## Reaching a target minimum direct gap in SiSn3O8 (R-3) by varying the strain along [11-20] under uniaxial stress

This study searches for the strain along [11-20] under uniaxial stress that brings the minimum direct gap of SiSn3O8 (R-3) to 1.973 eV, to within 0.010 eV, using r2SCAN calculations in VASP. Runs can be performed at 0, +1, +2 and +3 %, and at no settings in between.

Starting from 0 %, the first result is 2.120 eV. The opening run sat at one end of the available settings, and the value it produced was too high. The remaining candidates all lie on one side, so +1 % comes next. Its result is 2.043 eV. A straight line through the last two runs reaches the target at about +1.9 %. The nearest available setting is +2 %, which gives 1.967 eV. The value is close enough to the target, and the search ends after three runs.